### On the biaxial strain in the (0001) plane needed for a given mean nearest-neighbour distance in CrSeS (P3m1)

Calculations with rev-vdW-DF2 in VASP 6.6.1 are used to find at which biaxial strain in the (0001) plane the mean nearest-neighbour distance of CrSeS (P3m1) comes to 2.3629 Å, within 0.0020 Å. Runs could be performed at -4.5, -3, -1.5 and 0 % and at no other settings.

The search begins at 0 %, which gives 2.3781 Å.

The value so far was too high. Since stretching a crystal usually moves its atoms apart, the next run moved to −1.5 %, which gave 2.3680 Å.

Although the last step moved in the right direction, it fell short, and a run further on at −3 % gives 2.3590 Å.

Between −3 % and −1.5 %, which are neighbours among the available settings, the target of 2.3629 Å is crossed, yet both results miss the tolerance. Of these, −3 % comes closest at 2.3590 Å. Linear interpolation places the target near −2.4 %.